Using PBE in CP2K 2026.2, we calculate the electron affinity of 16 films that contain gallium one at a time until one reaches 4.275 eV, within 0.050 eV.

From earlier calculations, the band gap of each candidate is already known, and the values are listed below.

```json
[
  {"candidate": "AlGaSe3(010)", "crystal structure": "Cc", "film": "6.8 Å", "band gap (eV)": 1.5},
  {"candidate": "GaIn5P6(10-10)", "crystal structure": "P31m", "film": "12.5 Å", "band gap (eV)": 1.2},
  {"candidate": "Al2GaAs2P(11-20)", "crystal structure": "P3m1", "film": "5.9 Å", "band gap (eV)": 0.5},
  {"candidate": "AlGaInAs3(010)", "crystal structure": "Imm2", "film": "4.2 Å", "band gap (eV)": 1.4},
  {"candidate": "Ga5SbAs2P2(11-20)", "crystal structure": "R3m", "film": "8.1 Å", "band gap (eV)": 1.0},
  {"candidate": "AlGaIn2Sb4(010)", "crystal structure": "Cm", "film": "11.4 Å", "band gap (eV)": 0.6},
  {"candidate": "Ga3AlN4(010)", "crystal structure": "Cm", "film": "4.8 Å", "band gap (eV)": 1.4},
  {"candidate": "AlGa4As5(010)", "crystal structure": "Cm", "film": "4.1 Å", "band gap (eV)": 1.7},
  {"candidate": "ScAl2Ga3N6(10-10)", "crystal structure": "P31m", "film": "14.6 Å", "band gap (eV)": 2.2},
  {"candidate": "Ga2InAs2P(11-20)", "crystal structure": "P3m1", "film": "8.2 Å", "band gap (eV)": 1.2},
  {"candidate": "AlGa2P2N(010)", "crystal structure": "Cm", "film": "3.7 Å", "band gap (eV)": 2.2},
  {"candidate": "GaInBiAs(11-20)", "crystal structure": "R3m", "film": "4.5 Å", "band gap (eV)": 1.1},
  {"candidate": "GaInSbP(11-20)", "crystal structure": "R3m", "film": "4.3 Å", "band gap (eV)": 1.6},
  {"candidate": "Al3GaIn2N6(10-10)", "crystal structure": "P31m", "film": "9.9 Å", "band gap (eV)": 1.3},
  {"candidate": "LiGaTe2(11-20)", "crystal structure": "R3m", "film": "15.4 Å", "band gap (eV)": 0.3},
  {"candidate": "GaIn2N3(100)", "crystal structure": "I-4m2", "film": "6.9 Å", "band gap (eV)": 0.6}
]
```

Earlier results for films that contain gallium show that those with a larger band gap mostly have a smaller electron affinity, and we use this to guide the choice of the next candidate.

AlGaIn2Sb4(010) is calculated first, and its electron affinity is 4.053 eV. The value is too low. A smaller band gap should help, so we take LiGaTe2(11-20), whose band gap is 0.3 eV, and obtain 4.309 eV. This crystal satisfies the target of 4.275 eV, which ends the search.